## Searching crystals of three elements for a given Debye temperature

The question is which of 9 crystals of three elements has a Debye temperature of 213.74 K, within 10.00 K. The Debye temperature is calculated with PBE in SIESTA 5.4.2, for one candidate at a time. For each candidate, the volume per atom is already known from earlier calculations. The following table gives these values.

```
candidate  structure  volume per atom (Å³)
HfCuN2          P3m1                12.045
La3InC         Pm-3m                29.215
TaAlRu2      Heusler                14.841
CdPtCl6          R-3                23.058
AlInP2         P-4m2                23.716
InTlTe2       I4/mcm                34.352
ZnSiSb2          R3m                29.351
ScCrMo2         P2/m                15.782
Si4SnC5        I-4m2                11.696
```

For crystals of three elements, a larger volume per atom mostly goes with a lower Debye temperature. The search uses this as a guide.

Si4SnC5 is the first candidate. Its Debye temperature is 875.47 K. This is too high. So the next candidate should have a larger volume per atom. It is InTlTe2, with a volume per atom of 34.352 Å³. It gives 123.47 K. A straight line through the last two results puts the target at a volume per atom of about 31.632 Å³. Of the candidates left, ZnSiSb2 comes nearest, at 29.351 Å³. It gives 209.63 K. So this crystal meets the target of 213.74 K. The search stops.